### Finding the biaxial strain in the (111) plane at which MgO (rock salt) reaches a wanted volume per atom

Using VASP with PBEsol, we search for the biaxial strain in the (111) plane at which the volume per atom of MgO (rock salt) equals 10.03 Å³, allowing 0.03 Å³. Runs can be performed at 0, +1.5, +3 and +4.5 %, but not at any intermediate setting.

Starting at +3 %, we obtain 9.79 Å³. Given that stretching a crystal usually gives it more volume, we step from a result that is too low to +4.5 %. There we find 10.02 Å³. That result meets the target of 10.03 Å³ within the tolerance, and we stop after two runs.